Take TiSi (Cmmm). We change its pressure until the volume per atom is 13.922 Å³, within 0.030 Å³. The calculations are PBEsol, done in GPAW 26.7.0. Nothing between the listed points is computed. The available settings are 0, 2.5, 5 and 7.5 GPa.

Start with 0 GPa. The value comes out at 14.149 Å³. Right now we are too high. From physics, pressure lowers the volume per atom. So the next run should use 5 GPa. That run gives 13.696 Å³. Use the last two points for a linear estimate. That gives about 2.5 GPa. The available setting nearest to it is 2.5 GPa, with 13.912 Å³. This meets the target 13.922 Å³ within the tolerance. No more runs are needed.